I search for the strain along [001] under uniaxial stress at which the volume per atom of Si2GeN4 (Pm) comes to 11.22 Å³, accepting a deviation of 0.01 Å³. Each run is a PBE calculation in VASP. Only the following settings can be computed: -3, -2, -1 and 0 %.

Starting at 0 %, I get 11.27 Å³. So far the value is too high. From physics, stretching a crystal usually gives it more volume. I therefore continue with -2 %, and the result is 11.17 Å³. The straight line through the last two runs crosses the target at about -1.0 %. I therefore calculate at -1 %, the nearest setting, which yields 11.22 Å³. This satisfies the tolerance, so no further run is needed.

The following table gathers the runs in sequence, from the first to the last.

| strain (%) | volume per atom (Å³) |
|---|---|
| 0 | 11.27 |
| -2 | 11.17 |
| -1 | 11.22 |